## The volume per atom across crystals that contain hafnium and the search for a chosen value

Calculations with rev-vdW-DF2 in VASP are used to search 11 crystals that contain hafnium for one whose volume per atom comes to 25.843 Å³, allowing a deviation of 0.500 Å³, with one candidate calculated at a time.

For all candidates the mean atomic mass is known in advance, as the following table shows.

```
candidate    structure  mean atomic mass (u)
HfS2            P2_1/m                    81
HfSnSe4           P2/m                   102
Hf4Ge3Sn2C3       P3m1                   100
Hf2TeSeS2         P3m1                   105
MgHfO3            P4mm                    50
Hf2NbTe6         P-31c                   135
HfCl3             C2/m                    71
ZrHfTeSe3         P3m1                   106
HfPtTe4           P2/m                   147
Hf2Si2SeS         P4mm                    87
HfZnPb2O5         P3m1                    82
```

The choice of candidates is guided by earlier results for crystals that contain hafnium, in which the volume per atom is mostly larger where the mean atomic mass is higher.

1. The first candidate is Hf2NbTe6, and its volume per atom is calculated to be 28.325 Å³.
2. The result lies above the target, so the next candidate should have a lower mean atomic mass. This is ZrHfTeSe3, whose mean atomic mass is 106 u, and it yields 26.177 Å³.

With this result, the crystal in question is identified as the one that was sought, after two runs in total.